At which share of Sn replaced by Si does the mean nearest-neighbour distance of GeSn (Pmma) reach 2.5209 Å, within 0.0100 Å? Calculations with r2SCAN in the unnamed plane-wave code answer this. For this question the available settings are 0, 25, 50, 75 and 100 %. No other values can be computed.

Starting at 50 %, the calculation gives 2.4929 Å.

This lies below the target. To see which way the value moves, a second run is made at 0 %, which gives 2.5994 Å.

With the target between the results at 0 % and 50 %, the next setting is 25 %, inside that range. The result is 2.5218 Å.

This is within the tolerance of the target, so the search ends after three runs.

Below, the same runs are summarized in a single table, ordered as they were carried out.

```
share replaced (%)  mean nearest-neighbour distance (Å)
50                                               2.4929
0                                                2.5994
25                                               2.5218
```